The aim is a density of 15.89 g/cm³ for Rh2Ir (CdI2 type), within 0.03 g/cm³, and the biaxial strain in the (0001) plane needed for it is determined by calculation (PBE, VASP). Runs are possible at -2.4, -1.6, -0.8 and 0 % and at no other settings.

A first run was made at 0 %, giving 15.52 g/cm³. It is known that stretching a crystal usually lowers its density. As the current value is too low, −0.8 % is chosen for the next run, and a value of 15.70 g/cm³ is obtained.

According to a straight line through the last two points, the target lies at about −1.64 %. A run at the nearest setting, −1.6 %, yielded 15.89 g/cm³. The tolerance is met, so the search is ended here.